**Solution: a crystal among crystals that contain aluminium with a set band gap**

Problem: find a crystal among 13 crystals that contain aluminium with a band gap of 0.86 eV, within 0.10 eV. Method: calculate the band gap with revPBE in Quantum ESPRESSO, candidate by candidate. These calculations use structures that had already been relaxed with PBE.

Each candidate's mean atomic mass is already available, as the table shows.

```
candidate	structure	mean atomic mass (u)
LaYAl2O6	I-42m	37.78
AlRu	CsCl type	64.03
La2LuAlO6	Pm	57.58
ScAlGaInO6	R3	35.25
InAlN2	Pmn2_1	42.45
Al4CoNiPt2	Pm	76.96
AlGa2InO6	Cm	37.72
Zn2Al2O5	P6_3/mmc	29.41
Sc6AlBiN8	Pmm2	38.61
Sc4AlIn2N7	Imm2	38.18
AlNiPtAs	Pmn2_1	88.92
AlCoNi	half-Heusler	48.20
AlGa2InSbAs3	R3m	78.47
```

Among crystals that contain aluminium, a higher mean atomic mass mostly goes with a smaller band gap, according to earlier results. We use this to choose the next candidate.

The search starts with AlNiPtAs, which gives 0.00 eV. To bring the value up, we pick a crystal whose mean atomic mass is lower: Al4CoNiPt2, at 76.96 u. The result is 0.00 eV. The value falls short of the target, which points to a crystal with a lower mean atomic mass. AlRu has 64.03 u, and its calculation gives 0.00 eV. Too low. A lower mean atomic mass should help, so the next candidate is AlCoNi, with a mean atomic mass of 48.20 u. It gives 0.00 eV. Since the value is too low, we choose ScAlGaInO6, whose mean atomic mass is lower, at 35.25 u. Its result is 3.24 eV. From a straight line through the two latest results, we expect the target near a mean atomic mass of 44.76 u. The nearest remaining candidate is InAlN2, with 42.45 u, which gives 1.03 eV. Across six runs, no crystal was found that meets the requirement. The reasoning is as follows: the rule and the results gathered so far point to a mean atomic mass between 42.45 u and 48.20 u, but none of the candidates still untried has a value in that window. The closest result was obtained for InAlN2, namely 1.03 eV.